# CoN (zinc blende): the biaxial strain in the (110) plane required for a prescribed Fermi velocity

We sought the biaxial strain in the (110) plane at which the Fermi velocity of CoN (zinc blende) reaches 4.967 ×10⁵ m/s, within 0.005 ×10⁵ m/s, using rSCAN calculations in GPAW 26.7.0. The crystal structures used in these calculations had previously been relaxed at the r2SCAN level. Runs can be carried out only at -2, -1, 0, +1 and +2 %, with no intermediate settings.

The first run, at +2 %, gives 4.867 ×10⁵ m/s.

With the first run placed at one end of the range of settings and its result too low, all remaining candidates lie on a single side. Among them, 0 % comes next, and it gives 4.969 ×10⁵ m/s.

The value is within the tolerance, which ends the search.